### NiRu3 (Pmm2): adjusting biaxial strain in the (001) plane to obtain a required strain normal to the plane

At which biaxial strain in the (001) plane does the strain normal to the plane of NiRu3 (Pmm2) reach -1.047 %, within 0.100 %? This is determined here through rev-vdW-DF2 calculations in CP2K 2026.2. Calculations are available only at the following settings: -1.5, -0.75, +0.75 and +1.5 %.

The search begins at -0.75 %, which gives 0.617 %. At this stage the result is too high. It is known that a crystal that is stretched in a plane usually gets thinner across it. The search therefore moves to +1.5 %, where the value is -1.083 %. With this result inside the tolerance, the search stops. Interpolation between the calculated points gives about +1.452 % for a value of exactly -1.047 %.